To establish the strain along [010] under uniaxial stress that gives TaNbV2O10 (Pm) a transverse strain of 0.64 %, within 0.07 %, a series of MACE-MPA-0 calculations is run in MACE. Calculations are available only at -2, -1, +1 and +2 %.

Initially, a run is made at +2 %. It returns -0.63 %. A crystal that is stretched in one direction usually shrinks across it, as is known. As the value so far is too low, the search continues with +1 %, which produces -0.32 %.

A straight line through the two most recent results suggests the target near -2.1 %. The closest available setting is at -2 %, and there the value is 0.68 %. With this result inside the tolerance, the search is complete after three runs.